### Matching a target maximum lasting d-shell moment within a set of crystals of three elements

Here the aim was a maximum lasting d-shell moment of 3.759 μB, within 0.100 μB, among 16 crystals of three elements. Each candidate was calculated in turn at the PBEsol+DMFT level in w2dynamics 1.1.5 on the bands of Quantum ESPRESSO 7.5. The crystal structures used here had previously been relaxed with PBEsol. The DMFT results are for the paramagnetic state at 600 K.

Values of the maximum instantaneous d-shell moment from earlier calculations are available for all candidates and are collected in the table below.

\begin{tabular}{lr}
\hline
candidate & max. instantaneous moment of a d shell (μB) \\
\hline
FeCo2Ni (Pmm2) & 2.364 \\
ZrGa5Co (P4/mmm) & 1.341 \\
TiTa3N2 (P3m1) & 1.488 \\
FeCo3Si2 (Cm) & 2.540 \\
Ti2SiGe (Pmc2\_1) & 1.642 \\
MnAlCo2 (Heusler) & 3.422 \\
RuWN2 (P3m1) & 1.570 \\
CsFeSb (P4/nmm) & 2.292 \\
MnRh2Si (I4/mmm) & 3.892 \\
TiVO4 (I4\_1md) & 1.572 \\
Mn3FeRu12 (Im-3m) & 2.531 \\
SmCuO3 (cubic perovskite) & 0.947 \\
CoRu5Sn6 (C2/m) & 1.564 \\
Cr2Pd5Pt (I4/mmm) & 4.106 \\
MgTiN2 (I-42d) & 1.377 \\
Ta3NbFe12 (Im-3m) & 1.894 \\
\hline
\end{tabular}

Guided by earlier results for crystals of three elements, candidates were chosen on the basis that a larger maximum instantaneous d-shell moment mostly goes with a larger maximum lasting d-shell moment among them.

With TiTa3N2 as the first candidate, the maximum lasting d-shell moment is 0.043 μB. Next, Cr2Pd5Pt was chosen for its larger maximum instantaneous d-shell moment of 4.106 μB, since the previous value was too low. It yields 3.953 μB. Following the linear estimate of about 3.976 μB for the maximum instantaneous d-shell moment, the next candidate was MnRh2Si (3.892 μB), which yields 3.766 μB. No other candidates were needed, because this crystal meets the target of 3.759 μB within the tolerance.